Which of 9 crystals of space group Immm has a Debye temperature of 400 K, within 20 K? The Debye temperature is calculated for one candidate at a time with MACE-MPA-0 in MACE. The candidates and their mean nearest-neighbour distances, as found in earlier calculations, are these:

```
candidate	mean nearest-neighbour distance (Å)
Na2TiO3	2.084
YSc2Sb3	2.959
Si2GeSnO8	1.843
Ba2Sn3	3.276
SiGeSn2O8	1.878
Nb2NiSi2	2.421
TiTaSi2	2.590
Zr2InN3	2.305
In3Au	2.974
```

Previous work on crystals of space group Immm shows that their mean nearest-neighbour distances and Debye temperatures mostly move in opposite directions, which guides the selection.

We begin with Na2TiO3. Its Debye temperature comes out as 689 K. This is too high, so a crystal with a larger mean nearest-neighbour distance is next: TiTaSi2, with 2.590 Å. It gives 390 K. This result lies within the tolerance, which identifies the crystal being searched for.